We sought the strain along a shortest lattice vector under uniaxial stress at which the electron affinity of Bi2S3 (single layer) reaches 5.533 eV, within 0.020 eV, using HSE06@PBE calculations in GPAW. Each structure had been relaxed with PBE before the present calculations. Within this study, runs can be made at 0, +1.5, +3 and +6 % and at no other setting.

We started at 0 %, which gives 5.186 eV.

+1.5 % was tried next, because the first run, made at the end of the range of settings, gave a value that was too low and left candidates on one side only. It gave 5.263 eV.

At +6 %, the setting closest to the linear estimate of +6.8 %, the result is 5.528 eV.

No further settings were tried, as this value falls within the tolerance. The search thus required three runs.